We look for the strain along [0001] under uniaxial stress that gives TiTaMoC3 (P3m1) a density of 9.582 g/cm³, within 0.007 g/cm³, using r2SCAN calculations in VASP. Keep in mind that calculations are possible at -3, -2, -1 and 0 % only.

A first calculation at 0 % yields 9.450 g/cm³. So far the result is too low, and it is known that stretching a crystal usually lowers its density. The search therefore continues with −2 % and obtains 9.540 g/cm³. The last two runs, joined by a straight line, point to about −2.9 %. At −3 %, the nearest setting available, the result is 9.584 g/cm³. Since this is within the tolerance, no further runs are needed. In total the search took three runs.